For TaW2 (P-3m1), I'm looking for the thickness of a film with (10-10) faces that gives a mean nearest-neighbour distance of 2.62 Å ± 0.01 Å, using PBE in Quantum ESPRESSO 7.5. The runs are limited to the following settings: 3.9, 7.9, 11.8 and 15.8 Å.

At 3.9 Å the result is 2.51 Å. First run: an extreme setting, and the value is too low. There is nothing further out in that direction, so the search moves the other way. 11.8 Å gives 2.67 Å. Target is somewhere between 3.9 Å and 11.8 Å. Next run at 7.9 Å: 2.62 Å. Good enough. The search ends here, after three runs in total.